# Finding a crystal with a given longitudinal speed of sound among crystals of four elements

This study searches among 11 crystals of four elements for one with a longitudinal speed of sound of 4.14 km/s, to within 0.20 km/s, calculating candidates one by one with MACE-MPA-0 in MACE.

The mean atomic mass of each candidate is known beforehand and appears in the table below.

| candidate | structure | mean atomic mass (u) |
|---|---|---|
| Si4Ge3Pb4C5 | Pm | 76.2 |
| SrGaGeH | P3m1 | 57.7 |
| Sc2AlGaO6 | Cm | 28.3 |
| YScAlN3 | P2/m | 33.8 |
| Ga2Cu2TeS3 | C2 | 61.3 |
| ZnSiSbP | I2_12_12_1 | 61.5 |
| Li16Nb2P8O | R-3 | 20.8 |
| LiAgBi2O6 | R32 | 62.9 |
| GaIn5Sb3As3 | Cm | 102.8 |
| VTl3SeS3 | R3m | 104.9 |
| Si2GeSnO8 | Cmm2 | 31.3 |

Previous work on crystals of four elements indicates that a higher mean atomic mass usually accompanies a lower longitudinal speed of sound. This relation helps decide which candidate to try next.

Starting with VTl3SeS3, we obtain 2.52 km/s. As the result falls short of the target, we turn to a crystal with a lower mean atomic mass, namely Si4Ge3Pb4C5 (76.2 u), which yields 3.71 km/s. A straight line through the last two results puts the target at a mean atomic mass of about 65.8 u. Of the crystals left, LiAgBi2O6 comes nearest (62.9 u), and it gives 4.23 km/s. This crystal is therefore the one that was looked for, and the search ends here.